This section searches 15 crystals of four elements for one with a longitudinal speed of sound of 4.248 km/s within 0.100 km/s. Each candidate's longitudinal speed of sound is calculated in turn with SevenNet-0, using SevenNet 0.13.0. The candidates and their mean nearest-neighbour distance, as obtained in earlier calculations, are tabulated below.

| candidate | mean nearest-neighbour distance (Å) |
|---|---|
| Al3Ga2P4N (Cm) | 2.2051 |
| Sc2TaNbO8 (C2) | 1.9590 |
| K2TaSbO6 (Fm-3m) | 2.1750 |
| BaSnSO2 (P4/mmm) | 2.3961 |
| MgZn6CdO8 (Pm) | 2.0129 |
| ScInSi2O7 (C2) | 1.7281 |
| Ta2VCo6Ni3 (R3m) | 2.4693 |
| LuScAl2S6 (P2_1/c) | 2.3873 |
| YSc2In2N5 (Imm2) | 2.3054 |
| MnCr4FeS8 (F-43m) | 2.3517 |
| FeCoAuPd (Pmmm) | 2.7027 |
| Ba2LiRuO6 (Fm-3m) | 2.1367 |
| CoCuAuPt (Pmm2) | 2.6675 |
| InCuW2O8 (P2) | 1.9333 |
| TiV2CrO8 (C2/m) | 1.7933 |

The choice is guided by earlier results for crystals of four elements, in which a larger mean nearest-neighbour distance usually accompanies a lower longitudinal speed of sound.

First to be calculated is TiV2CrO8, with a longitudinal speed of sound of 5.951 km/s. With the value above the target, a candidate with a larger mean nearest-neighbour distance is needed, and YSc2In2N5 (2.3054 Å) gives 6.809 km/s. The rule of thumb fails for YSc2In2N5, whose result lies further from the target, so the mean nearest-neighbour distance cannot be all that matters. The search continues from here. Since the result is above the target, FeCoAuPd is chosen next for its larger mean nearest-neighbour distance of 2.7027 Å. Its result is 4.231 km/s. The result is within tolerance of the target, which identifies this as the crystal sought.